At which biaxial strain in the (0001) plane does the strain normal to the plane of Ga7InTe3Se5 (P3m1) come to −1.220 %, within 0.200 %? We run rev-vdW-DF2 calculations in VASP 6.6.1 to find out. At present the workflow accepts just the settings -3, -1.5, +1.5 and +3 %.

At −3 %, the first calculation yields 1.880 %. The current value is too high, and a crystal that is stretched in a plane usually gets thinner across it. The next run therefore uses −1.5 % and returns 0.966 %.

The last two runs define a straight line that meets the target at roughly +2.1 %. We take +1.5 %, the nearest available setting, and obtain −1.244 %. The result matches −1.220 % within the tolerance, and the search stops after three runs.